Adjustment of the lattice parameter c of TiSi2 (Fddd) by variation of the pressure

The lattice parameter c of TiSi2 (Fddd) is to be brought to 8.454 Å, within 0.003 Å, by choice of the pressure. Runs at several settings are calculated with r2SCAN in VASP. No settings other than 0, 1.5, 3 and 4.5 GPa are accessible for the runs.

A first run at 0 GPa gives 8.518 Å.

Because pressure usually shortens the lattice parameters, a value that is too high indicates on which side the next setting should lie. The setting 3 GPa was taken and yielded 8.476 Å.

A straight line through the last two runs reaches the target at about 4.6 GPa. The nearest available setting, 4.5 GPa, gives 8.456 Å.

The target of 8.454 Å is met at 4.5 GPa, with 8.456 Å. Three runs were needed.